# Search over pressure for a target density in InB2SbN2 (P3m1)

For InB2SbN2 (P3m1), we look for the pressure that gives a density of 6.847 g/cm³ within 0.020 g/cm³, using rev-vdW-DF2 calculations in VASP 6.6.1. Runs are possible only at 0, 1.5, 3 and 6 GPa, and the search therefore stays within this set.

At 0 GPa, the first calculation yields 6.494 g/cm³.

So far the value is too low. We know that pressure raises the density. The next run therefore uses 3 GPa and returns 6.685 g/cm³.

A linear estimate from the last two runs places the target near 5.5 GPa. We run at 6 GPa, the closest setting available, and obtain 6.838 g/cm³.

The result meets the target of 6.847 g/cm³ within the tolerance, so the search stops here.